Reaching a chosen in-plane stress in HfC (rock salt) by adjusting the biaxial strain in the (110) plane

Using CP2K at the PBE level, we search for the biaxial strain in the (110) plane that brings the in-plane stress of HfC (rock salt) to 11.1 GPa within 1.0 GPa. Runs are available at -3, -1.5, +1.5 and +3 % and at no intermediate values.

Starting from +1.5 %, the result is 8.1 GPa. Because more stretching needs more tensile stress, a result that is too low points to +3 % as the next setting. This run gives 15.2 GPa. For the target of 11.1 GPa, the two neighbouring settings +1.5 % and +3 % give results on either side, both outside the tolerance. Closest among them is +1.5 %, with 8.1 GPa. Drawing a straight line between the two results gives about +2.1 %.